Here, 12 crystals that contain oxygen are candidates. One of them should have a minimum direct gap of 5.917 eV, within 0.100 eV. The candidates are calculated one by one with HSEsol, using VASP. Relaxation of the structures was done beforehand, with PBE.

The mean atomic mass of each candidate is available beforehand. It is shown here.

```
candidate   structure  mean atomic mass (u)
Ba2ZrSnO6       Fm-3m                 58.06
Al3As2PO12         C2                 25.21
CaTi2PbO6        Pmm2                 43.90
AgBiO2       P6_3/mmc                 87.21
Sr2ScTaO6        Pmm2                 49.71
ScIn3O6            R3                 48.54
ScBi3O6            R3                 76.79
BaSi3GeO9       P-6c2                 31.30
ZrO2             Pbca                 41.07
MgO             Pm-3n                 20.15
Hf2GeSnO8        Cmm2                 56.36
MgZrO3            R3c                 32.71
```

It has been found for crystals that contain oxygen that, where the mean atomic mass is higher, the minimum direct gap is mostly smaller. This guides the search.

A first calculation is made for Al3As2PO12. It gives 6.029 eV. This is too high. So a crystal with a higher mean atomic mass is taken next: BaSi3GeO9, with 31.30 u. It gives 5.874 eV. The target of 5.917 eV is met by this crystal. The search stops here.